Using PET-OMat-S+D3(BJ) in UPET, we calculate the shear modulus of 15 crystals of four elements one at a time until we find one at 32 GPa, within 1 GPa. We start from the mean nearest-neighbour distance of each candidate, which earlier calculations provide:

| candidate | mean nearest-neighbour distance (Å) |
|---|---|
| In2BAs2P (I-4m2) | 2.362 |
| Al4GaAs4P (R3m) | 2.425 |
| RbIn2AgBr8 (P-1) | 2.727 |
| Mg2PbI3Br3 (Pm) | 2.879 |
| Ti2NiPtSi2 (Pmc2_1) | 2.402 |
| ZrHf2TiS8 (P2/m) | 2.493 |
| TaNb2AsO10 (P-4) | 1.789 |
| ZrHf2SeS5 (Cm) | 2.549 |
| Cd4TeSeS2 (Cm) | 2.598 |
| Ga3BSbAs3 (Cm) | 2.309 |
| AlGa2SbP2 (Cm) | 2.401 |
| YAgTeS (Pmm2) | 2.660 |
| ZrTi3N4Cl4 (Cmm2) | 2.165 |
| Cd6TeSe2S3 (P31m) | 2.584 |
| Al2InAsP2 (I-4m2) | 2.417 |

Among crystals of four elements, a larger mean nearest-neighbour distance has mostly gone together with a lower shear modulus in earlier results. That trend helps decide which candidate to try next.

The search begins with Cd6TeSe2S3, with a shear modulus of 14 GPa. Too low. We therefore moved to a smaller mean nearest-neighbour distance and took In2BAs2P, with 2.362 Å. It yields 33 GPa. This is within the tolerance, so this crystal is the one sought.